The target is a lattice parameter a of 3.8602 Å for CdSnO2 (P4mm), with a tolerance of 0.0010 Å, and the setting to be varied is the pressure. The calculations are done with r2SCAN+D3(BJ) in the unnamed plane-wave code. Runs can be carried out only at 0, 0.5, 1 and 2 GPa, so the answer has to be found among these settings.

The initial run is made at 0 GPa and gives 3.8748 Å. So far the value is too high. Since pressure usually shortens the lattice parameters, the next setting should lie on the side that corrects this, and 0.5 GPa was chosen. It gave 3.8670 Å. A linear estimate from the last two points puts the target at roughly 0.94 GPa. The next run is therefore made at 1 GPa, the nearest available setting, and gives 3.8600 Å. The value now agrees with the target of 3.8602 Å within the tolerance, and the search is complete after three runs.